This entry searches 12 crystals that contain iodine for one with an elastic constant C12 of 22.86 GPa, allowing 0.90 GPa. I calculate candidates in turn with PBEsol, using VASP 6.6.1.

Below, the candidates are listed with their formation energy, taken from earlier calculations.

```
candidate	structure	formation energy (eV/atom)
Cs2PtI6	Fm-3m	-1.043
CsRbHfI6	F-43m	-1.432
Cs2RbI3	I4/mmm	-1.675
CsI	CsCl type	-1.703
CsRbICl	P4mm	-1.795
RbI	CsCl type	-1.622
RbAg3IBrCl2	P4/mmm	-0.602
KTlI2	P-3m1	-1.161
Cs2Cd2I3Br3	R-3m	-1.233
LaI	NiAs type	-1.323
KICl2	R-3m	-1.152
Li6I3N	P-3m1	-0.967
```

For crystals that contain iodine, those whose formation energy is higher have mostly had an elastic constant C12 that is higher as well, according to earlier results. That guides which candidate comes next.

I start with RbAg3IBrCl2, which gives 32.46 GPa. Too high, so I pick Li6I3N, whose formation energy is lower at -0.967 eV/atom. Its result is 23.22 GPa. This is the crystal that was looked for, so the search ends here.